Matching a required maximum zone-centre phonon frequency without LO shift across crystals of space group Fm-3m

Using PET-MAD-S 1.6 in UPET, we calculated the maximum zone-centre phonon frequency without LO shift for one candidate at a time in order to find which of 12 crystals of space group Fm-3m reaches 615 cm⁻¹ within 30 cm⁻¹. Values of mean nearest-neighbour distance for each candidate, taken from earlier calculations, are listed below.

```
candidate   mean nearest-neighbour distance (Å)
Rb2PbClF6                                  2.40
LaSc3                                      3.29
InCu7                                      2.62
K2PbClF6                                   2.39
CaMoPb2O6                                  2.15
ScPb2PTe6                                  2.90
Na2TlWF6                                   2.31
Cs2SBrF6                                   2.20
Na2PbClF6                                  2.39
Rb2KScH6                                   2.29
Cs2NaAgF6                                  2.34
Cs2LaTlCl6                                 3.06
```

For crystals of space group Fm-3m, previous calculations indicate that those with a larger mean nearest-neighbour distance mostly have a lower maximum zone-centre phonon frequency without LO shift, and the next candidate was chosen on this basis. ScPb2PTe6 was calculated first, with a maximum zone-centre phonon frequency without LO shift of 215 cm⁻¹. With the result below the target, the search moved to Rb2PbClF6, whose mean nearest-neighbour distance is smaller at 2.40 Å, and obtained 494 cm⁻¹. Joining the last two results by a straight line gives a mean nearest-neighbour distance of approximately 2.18 Å for the target. The candidate nearest to this, Cs2SBrF6 (2.20 Å), returned 610 cm⁻¹. This crystal thus satisfies the target of 615 cm⁻¹ and concludes the search.